# Search for the pressure that gives SnO2 (rutile) a target mean nearest-neighbour distance

The question is at which pressure the mean nearest-neighbour distance of SnO2 (rutile) reaches 2.086 Å, within 0.002 Å. Calculations with vdW-DF-cx in SIESTA 5.4.2 answer it. Calculations can be performed at 0, 1.5, 3 and 6 GPa and at no other setting.

Run 1: 6 GPa. Result: 2.062 Å. The current value is too low. It is known that pressure usually brings the atoms closer together. The next setting is chosen on that basis. The run uses 3 GPa. It gives 2.078 Å. The last two results define a straight line. It meets the target near 1.5 GPa. The next run is at 1.5 GPa, the nearest available setting, and gives 2.085 Å. This matches the target of 2.086 Å closely enough. The search ends.